Searching among crystals of four elements for a given effective electron mass

Which of 11 crystals of four elements has an effective electron mass of 0.31 mₑ, within 0.01 mₑ? The effective electron mass is calculated with BLYP+D3 in SIESTA, one candidate at a time. The band gap of the candidates, taken from earlier calculations, is listed below.

```json
[
  {"candidate": "SiGeSnO6", "structure": "P1", "band gap (eV)": 2.450},
  {"candidate": "Al2GaSb2As", "structure": "I-4m2", "band gap (eV)": 0.318},
  {"candidate": "Al2GaAsP2", "structure": "I-4m2", "band gap (eV)": 1.746},
  {"candidate": "Cs3Sn2PbI9", "structure": "P-3m1", "band gap (eV)": 0.797},
  {"candidate": "NaLaMg4P4", "structure": "P2/m", "band gap (eV)": 1.041},
  {"candidate": "Mg3ZnS2O2", "structure": "Cmmm", "band gap (eV)": 2.071},
  {"candidate": "Mg3ZnSO3", "structure": "Amm2", "band gap (eV)": 1.143},
  {"candidate": "CaZn2CdO4", "structure": "Amm2", "band gap (eV)": 0.976},
  {"candidate": "K2Au2I3Cl3", "structure": "Fmm2", "band gap (eV)": 0.307},
  {"candidate": "Rb2Au2I3Cl3", "structure": "Fmm2", "band gap (eV)": 0.336},
  {"candidate": "NaLaMg4Sb4", "structure": "P2/m", "band gap (eV)": 0.622}
]
```

In earlier results for crystals of four elements, band gap and effective electron mass mostly rise together, a larger band gap coming with a larger effective electron mass. The next candidate is chosen accordingly. The search starts with Al2GaAsP2: 0.19 mₑ. Too low. Moving to a larger band gap, the next candidate is SiGeSnO6 (2.450 eV), which yields 0.46 mₑ. By a straight line through the last two points, the target lies at a band gap near 2.059 eV. The closest candidate left, Mg3ZnS2O2 at 2.071 eV, yields 0.32 mₑ. This crystal is the one looked for, found after three runs.